Finding a crystal with a wanted density of states near the Fermi level among crystals of two elements

I searched 11 crystals of two elements for a density of states near the Fermi level of 0.423 states/eV per atom, allowing 0.010 states/eV per atom. The calculations were made with HSE06 in VASP, one candidate after another. All structures had first been relaxed with r2SCAN, and the calculations were made on those. The mean atomic mass is already known for every candidate and is listed below:

```
candidate     structure  mean atomic mass (u)
InAs          NiAs type                 94.87
InPd3        Cu3Au type                108.52
Al3Ru2           I4/mmm                 56.62
ScB2             P6/mmm                 22.19
Cu2Ge      antifluorite                 66.57
InCu3        Cu3Au type                 76.36
NbN             WC type                 53.46
TiRu          CsCl type                 74.47
YSb           rock salt                105.33
YBi           CsCl type                148.94
Cu3Ag              C2/m                 74.63
```

For crystals of two elements, earlier results indicate that the density of states near the Fermi level is mostly higher where the mean atomic mass is higher. The choice of candidates followed this.

The first calculation, for YBi, gave 0.566 states/eV per atom.

To bring the value down, the next crystal needed a lower mean atomic mass. I took YSb, with 105.33 u, and the result was 0.091 states/eV per atom.

To bring the value up, the next crystal needed a higher mean atomic mass. I took InPd3, with 108.52 u, and the result was 0.417 states/eV per atom.

The search can stop here, as this crystal matches the target value, 0.423 states/eV per atom.